Matching a wanted density within a set of crystals that contain sodium

This search looks among 9 crystals that contain sodium for one with a density of 4.097 g/cm³, within 0.080 g/cm³. Candidates are calculated one by one with SevenNet-0 in SevenNet 0.13.0. The mean atomic mass is known for all candidates. It is listed below.

```
candidate   structure  mean atomic mass (u)
Na5Li3HfO6         R3                    27
Na6BiP           R-3m                    47
NaAg4Sn2         R-3m                    99
NaYSeS             Cm                    56
NaAgO          P4/mmm                    49
Na2Hf3Cl8        R-3m                    67
NaNiCuS2         P3m1                    42
Na2PdH2        I4/mmm                    31
NaHO             Cmcm                    13
```

For crystals that contain sodium, earlier results link the mean atomic mass and the density. A higher mean atomic mass mostly means a higher density. The choice of candidates follows this rule.

The search begins with Na2PdH2. Its density is 3.506 g/cm³.

Since the value is too low, we move to a higher mean atomic mass. The candidate is NaNiCuS2 (42 u), which gives 4.145 g/cm³.

This matches the target of 4.097 g/cm³. The search stops with this crystal.